### Selecting a crystal with a prescribed electronic permittivity from crystals that contain lithium

The task is to identify which of 8 crystals that contain lithium reaches an electronic permittivity of 3.495 within 0.100. Calculations with PBEsol in the unnamed plane-wave code treat one candidate at a time.

Earlier calculations provide the minimum direct gap for all candidates. These values are collected below.

```
candidate          minimum direct gap (eV)
Li2PtH6 (Fm-3m)                        4.3
LiCl (rock salt)                       6.3
LiAl2AgS4 (I-4)                        2.9
Li2In2SeS3 (C2)                        2.0
LiSiBO4 (I-4)                          7.0
Na5LiC6 (Imm2)                         3.4
Li2ZnSiSe2S2 (C2)                      2.3
LiHS (Ama2)                            3.2
```

Within crystals that contain lithium, earlier results link a larger minimum direct gap to a smaller value of electronic permittivity in most cases. The candidates are chosen accordingly.

For LiAl2AgS4, the first candidate, the calculation gives 5.246. Too high a value calls for a larger minimum direct gap, so LiCl (6.3 eV) follows. It gives 3.069. This result is too low, so the next candidate has a smaller minimum direct gap: Li2PtH6, with 4.3 eV. It gives 4.422. The search ends without a match. According to the results obtained and the rule guiding the search, the wanted crystal should have a minimum direct gap between 4.3 eV and 6.3 eV, yet no candidate still untried falls in this range. The nearest value, 3.069, belongs to LiCl.